Using PBEsol in the unnamed plane-wave code, we go through 11 arsenic-doped crystals one by one, looking for a substitution energy of 0.5 eV within 0.1 eV.

From earlier calculations, the change in volume per atom is already known for every candidate:

| candidate | crystal structure | defect | change in volume (%) |
|---|---|---|---|
| CoNi2Si6 | Immm | As-doped, cell of 36 atoms | 1.3 |
| AuSn4 | C2/c | As-doped, cell of 30 atoms | -1.6 |
| WSiGe | I4mm | As-doped, cell of 27 atoms | 0.9 |
| Pd2Si | P-62m | As-doped, cell of 27 atoms | 0.9 |
| HfTiW2Si4 | Pm | As-doped, cell of 32 atoms | 0.6 |
| Ge3Sn | Pmn2_1 | As-doped, cell of 32 atoms | -0.8 |
| ZrTi3Si8 | Amm2 | As-doped, cell of 36 atoms | 0.5 |
| IrGe4 | P3_121 | As-doped, cell of 30 atoms | 0.0 |
| La3SnO3 | C2/m | As-doped, cell of 28 atoms | 3.5 |
| ZnCu2GeS4 | Pmn2_1 | As-doped, cell of 32 atoms | 1.0 |
| CaAu2Ge2 | I4/mmm | As-doped, cell of 25 atoms | 0.3 |

Among arsenic-doped crystals, a larger change in volume per atom has mostly gone with a higher substitution energy in earlier results. We use that to guide the choice.

The search begins with As-doped IrGe4. Its substitution energy is -0.1 eV. That is too low, so a crystal with a larger change in volume per atom is next: As-doped HfTiW2Si4, whose change in volume per atom is 0.6 %. It gives 0.5 eV. With that, the crystal we were after is found, after two runs.